This section determines, by SCAN calculations in GPAW 26.7.0, the strain along [0001] under uniaxial stress that brings the minimum direct gap of SiSnC2 (P6_3mc) to 2.47 eV with a tolerance of 0.01 eV. The geometries used here are not relaxed with the same method as the properties. They come from an earlier relaxation with PBE. Only the settings -1.5, -1, -0.5 and 0 % are available for these runs.

The search begins at 0 %, where the value is 2.35 eV. Next is −1 %, which gives 2.47 eV. It was chosen because the first run, at an extreme of the range, gave a value below the target, so only one side of the range was left to search. The result is within tolerance, which concludes the search.